Which biaxial strain in the (100) plane brings Ba2TaGaO6 (P4/mmm) to the target density?

At which biaxial strain in the (100) plane does the density of Ba2TaGaO6 (P4/mmm) come to 7.77 g/cm³, within 0.02 g/cm³? We answer this with r2SCAN calculations in the unnamed code. The workflow supports runs at -1.2, 0, +1.2 and +2.4 % and at no other settings.

The first run, at -1.2 %, gives 7.90 g/cm³.

The value so far is too high. Since stretching a crystal usually lowers its density, the next setting to try is 0 %, which gave 7.77 g/cm³.

This meets the target of 7.77 g/cm³ within the tolerance, so no further runs are needed.